Exercise: at which strain along [100] under uniaxial stress does the transverse strain of Si3Ge (C2/m) reach 0.13 %, within 0.03 %? We answer this with calculations using PBE in GPAW 26.7.0. A calculation is possible at -1.5, -0.75, +0.75 and +1.5 %, but at no other setting.

The first run is at +0.75 %. It gives -0.13 %. The value so far is too low. We know that a crystal that is stretched in one direction usually shrinks across it. So the next setting is -0.75 %, on the side this points to. It gives 0.13 %. The result lies within the tolerance. We are done after two runs.